# A target elastic constant C11 among crystals that contain niobium

We have 10 crystals that contain niobium. We want one with an elastic constant C11 of 366.4 GPa, give or take 10.0 GPa. Each candidate is calculated in turn with PET-OMAD-S in UPET.

The following table lists the volume per atom of the candidates. All values come from earlier calculations.

```
candidate,volume per atom (Å³)
Nb2V2CN3 (P4mm),9.7
Nb4C5 (I4/m),11.8
Ti2NbW3N6 (P3m1),9.9
MgNb3 (Pm-3n),17.7
Li3NbTe4 (P-43m),34.1
Nb3Pt (Pm-3n),16.9
NbVCO (R3m),10.1
TaNb4CN4 (P3m1),10.8
TaNbSi2C4 (P3m1),12.2
NbRuMo2 (F-43m),15.3
```

Among crystals that contain niobium, a larger volume per atom mostly goes with a lower elastic constant C11. Earlier results show this. It guides which candidate to try next.

1. We start with Nb3Pt. The result is 343.0 GPa.
2. We are below the target. We pick a crystal with a smaller volume per atom. That is NbRuMo2, with 15.3 Å³, and it gives 369.1 GPa.

This crystal is the one sought. The search took two runs.